Choice of a crystal with a prescribed longitudinal speed of sound from crystals of space group R3m

Among 15 crystals of space group R3m, one with a longitudinal speed of sound of 2.93 km/s, within 0.10 km/s, was sought by calculating candidates in sequence with UPET and PET-OMat-S. Below, each candidate is listed with its mean atomic mass, which is already known.

| candidate | mean atomic mass (u) |
|---|---|
| TaNbMoC2 | 78.77 |
| CoNi2Cu | 59.97 |
| Zr2Ti5C3N4 | 36.70 |
| TiTaSiC | 67.23 |
| V2NiRuSi2 | 52.97 |
| CdHgS2 | 94.28 |
| MgZnTeSe | 74.06 |
| MnFe2Co | 56.39 |
| CaLi4MgSi2 | 18.54 |
| CdPbTeSe | 131.55 |
| InAuSb2 | 138.83 |
| BaHfPCl | 95.56 |
| GdYPt2Pb2 | 175.12 |
| TaMoN | 96.97 |
| Al2NiAg | 55.13 |

Earlier results for crystals of space group R3m show that those with a higher mean atomic mass mostly have a lower longitudinal speed of sound, and I used this to guide the choice. I began with TaMoN, which gave 5.28 km/s. With the result too high, a higher mean atomic mass was called for, and GdYPt2Pb2 (175.12 u) came next, giving 2.96 km/s. This crystal is the one that was sought, and the search ended after two runs.